## Finding the thickness of a film with (110) faces that gives FeCo (CsCl type) the wanted density of states near the Fermi level

Using PBEsol in VASP 6.6.1, I search for the thickness of a film with (110) faces at which the density of states near the Fermi level of FeCo (CsCl type) equals 0.667 states/eV per atom, within 0.006 states/eV per atom. For this question, I am limited to 4, 5.9, 7.9 and 9.9 Å.

I start with a run at 4 Å and obtain 0.780 states/eV per atom. Since I began at an extreme setting and the value was too high, every remaining candidate lies on one side of it. I therefore move to 7.9 Å and obtain 0.692 states/eV per atom. I am moving the right way but have not arrived yet. The next run, at 9.9 Å, gives 0.665 states/eV per atom. This result lies within the tolerance of the target value, so no further run is needed.